Target: a Debye temperature of 466.8 K, within 10.0 K, among 12 crystals of space group P3m1. Each candidate is calculated in turn with MACE-MPA-0 in MACE 0.3.16. Known values of the mean nearest-neighbour distance, from earlier calculations, are as follows.

| candidate | mean nearest-neighbour distance (Å) |
|---|---|
| Co5Ru2Si2Ge2 | 2.328 |
| TaCrWN3 | 2.121 |
| Fe2CoPd | 2.549 |
| Mg8TeSe3S4 | 2.529 |
| Al4Co3Ni4 | 2.385 |
| ZnHgSe2 | 2.550 |
| ZnSiCS | 2.058 |
| Co2NiRh | 2.489 |
| HfNb2CN2 | 2.233 |
| In3SbAs2 | 2.710 |
| HfTiMo2CN3 | 2.175 |
| Al4B4As3P5 | 2.169 |

Within crystals of space group P3m1, the mean nearest-neighbour distance and the Debye temperature have tended to move in opposite directions: those with a larger mean nearest-neighbour distance mostly have a lower Debye temperature. This informs the choice.

First up is Co5Ru2Si2Ge2, at 360.1 K. Since the result falls short, Al4B4As3P5 is chosen for its smaller mean nearest-neighbour distance of 2.169 Å. Result: 454.5 K. That is too low, so a crystal with a smaller mean nearest-neighbour distance is next: TaCrWN3, with a mean nearest-neighbour distance of 2.121 Å. It gives 476.2 K. Target of 466.8 K met. This crystal is the one the search was after.